Among 10 crystals that contain aluminium, we seek one whose minimum direct gap is 1.83 eV, to within 0.10 eV. Each candidate is calculated in turn with r2SCAN+D4, using VASP.

Earlier work has established the volume per atom of all candidates. The values are as follows.

| candidate | volume per atom (Å³) |
|---|---|
| Al5InAs5P (Cm) | 23.036 |
| Al2GaInSb4 (P-4m2) | 30.363 |
| AlInP2 (Pmn2_1) | 22.685 |
| AlInAs2 (P-4m2) | 25.221 |
| InAlN2 (Pmn2_1) | 12.643 |
| Al2SbP (P3m1) | 24.474 |
| Zn2Al3GaO8 (R-3m) | 9.590 |
| Al4As3P (Amm2) | 22.034 |
| AlPO4 (I-4) | 14.887 |
| Al2SbAs (P3m1) | 25.841 |

The choice is guided by a tendency seen in earlier results for crystals that contain aluminium: a larger volume per atom mostly goes with a smaller minimum direct gap.

For Al2SbAs, the first candidate, the minimum direct gap is found to be 0.79 eV.

This is too low, so a crystal with a smaller volume per atom is taken next: Al4As3P, with a volume per atom of 22.034 Å³. It gives 1.75 eV.

This crystal is therefore the one sought, and the search ends here.